Target: a lattice parameter a of 4.862 Å for PdPt4 (R-3m), within 0.002 Å. Calculations with PBE in VASP 6.6.1 search over share of Pd replaced by Au. Runs can be made at 0, 33.3, 66.7 and 100 % and at no other settings.

At 33.3 %, the result is 4.853 Å. Too low so far. With a single run the direction is unknown, so 100 % is tried next: 4.877 Å. A linear estimate from the last two runs puts the target near 58 %. The closest setting, 66.7 %, yields 4.862 Å. The result lies within tolerance, and the search is complete after three runs.

The runs above, in sequence:

| share replaced (%) | a (Å) |
|---|---|
| 33.3 | 4.853 |
| 100 | 4.877 |
| 66.7 | 4.862 |